# Finding the pressure that gives Al3Ni2 (P-3m1) a chosen product of resistivity and mean free path

Here the pressure serves as the setting to be tuned. The goal is a product of resistivity and mean free path of 12.813 ×10⁻¹⁶ Ω m² for Al3Ni2 (P-3m1), within 0.020 ×10⁻¹⁶ Ω m², as calculated with PBEsol in VASP. Runs could be carried out at 0, 2, 4 and 6 GPa and at no other setting.

At 0 GPa, the result is 13.150 ×10⁻¹⁶ Ω m². The first run was made at an extreme setting. Its result was too high. This left only the settings on one side as candidates. The next choice was 2 GPa, which gave 13.047 ×10⁻¹⁶ Ω m². A linear estimate puts the target at roughly 6.5 GPa. The nearest setting, 6 GPa, gives 12.819 ×10⁻¹⁶ Ω m². With this result, the target of 12.813 ×10⁻¹⁶ Ω m² is met within the tolerance. The search is complete.